The target is an electron affinity of 5.024 eV for Bi2Sb2Te3Se3 (single layer), within 0.020 eV. I varied the biaxial strain in its plane and calculated each setting with r2SCAN+D3(BJ) in VASP 6.6.1. Before these calculations, the structures were relaxed with PBE. At the moment the only settings I can compute are -1.6, -0.8, 0, +0.8 and +1.6 %.

Starting at 0 %, I got 4.841 eV.

The value is below the target. With a single run the direction is unclear, so I tried -1.6 %. That gives 4.647 eV.

From the last two runs, a linear estimate gives about +1.51 %. The closest available choice is +1.6 %. The result there is 5.024 eV.

That result meets the target within the tolerance. No further runs are needed.